Which of 10 films that contain oxygen has a band gap of 2.082 eV, within 0.200 eV? Candidates are calculated one after another with r2SCAN in the unnamed plane-wave code. From earlier calculations, the mean nearest-neighbour distance of every candidate is already known:

| candidate | crystal structure | film | mean nearest-neighbour distance (Å) |
|---|---|---|---|
| AlGaO3(100) | C2/m | 6.0 Å | 1.805 |
| ZrGeO4(010) | Cmmm | 6.8 Å | 1.899 |
| TaVO5(010) | P2_1/m | 7.5 Å | 1.759 |
| Li2SiO3(110) | Cmc2_1 | 13.7 Å | 1.696 |
| MgVO3(010) | Cmcm | 10.1 Å | 1.815 |
| RuO2(110) | Pa-3 | 5.1 Å | 1.884 |
| KCaCO3F(11-20) | P-6m2 | 5.2 Å | 1.772 |
| AlAgO2(10-10) | R-3m | 5.8 Å | 1.888 |
| Ga2O3(001) | C2/m | 5.6 Å | 1.825 |
| GeO2(0001) | P3_221 | 19.0 Å | 1.738 |

In earlier results for films that contain oxygen, crystals whose mean nearest-neighbour distance is larger mostly had a smaller band gap. The search follows this rule within the family. The search opens with RuO2(110), whose band gap comes out as 0.000 eV. Since the result falls short of the target, AlGaO3(100) follows, its mean nearest-neighbour distance being smaller at 1.805 Å. The result is 4.024 eV. Linear estimate: a mean nearest-neighbour distance near 1.843 Å. The closest remaining candidate is Ga2O3(001), at 1.825 Å, with a result of 2.048 eV. Here the crystal that was looked for is found, and no further candidates are needed.